## How to find the pressure that gives SbTe3 (R3m) a wanted volume per atom

At which pressure does the volume per atom of SbTe3 (R3m) reach 26.071 Å³, within 0.200 Å³? We answer this with calculations using PBEsol in VASP 6.6.1. Runs are available at 0, 2, 4 and 8 GPa and at no other settings.

We start at 0 GPa and get 30.194 Å³.

A value that is too high can be corrected with some basic physics: pressure lowers the volume per atom. So we move to 4 GPa. This gives 27.955 Å³.

The straight line through our last two points crosses the target near 7.4 GPa. Running at 8 GPa, the closest setting, gives 26.136 Å³.

We are now close enough to the target of 26.071 Å³, and the search is complete after three runs.